Finding the uniaxial strain along x at which BN (wurtzite) reaches a target pressure

The pressure of BN (wurtzite) depends on the uniaxial strain along x. Using LDA in the unnamed plane-wave code, we search for the setting that brings it to -7.02 GPa, within 0.40 GPa. Only the settings +0.6, +1.2, +1.8, +2.4 and +3 % can be used in the calculations.

The first run, at +2.4 %, gives -8.93 GPa. Because the current value is too low and stretching a crystal lowers the pressure in it, the setting is moved accordingly. The run at +1.8 % gives -6.82 GPa. Since this is within the tolerance, the search is complete.